To find which of 9 crystals of space group Fd-3m that contain mercury reaches a volume per atom of 23.68 Å³ to within 0.30 Å³, candidates were calculated in turn using PBE as implemented in VASP.

Each candidate's mean atomic mass, which is known in advance, appears in the following table.

```
candidate,mean atomic mass (u)
Hg2Os2O7,81.24
TlCo2Hg3,154.00
Zn2Cr7Al2Hg4,90.07
FeNi2Hg3,129.17
Ni2Hg3Ge,131.96
Hg2Pt2O7,82.12
Hg2Ir2O7,81.60
Dy3CoHg2,157.94
Hg2Ru2O7,65.03
```

The choice was guided by earlier results for crystals of space group Fd-3m that contain mercury, in which a higher mean atomic mass usually accompanied a larger volume per atom. Starting with Hg2Ir2O7, the calculation gives a volume per atom of 12.60 Å³. This is too low, so a crystal with a higher mean atomic mass is taken next: TlCo2Hg3, with a mean atomic mass of 154.00 u. It gives 19.58 Å³. The result lies below the target, and the search moves to a higher mean atomic mass. For Dy3CoHg2 (157.94 u) the calculation yields 23.54 Å³. This crystal is therefore the one that was sought, and the search ended there.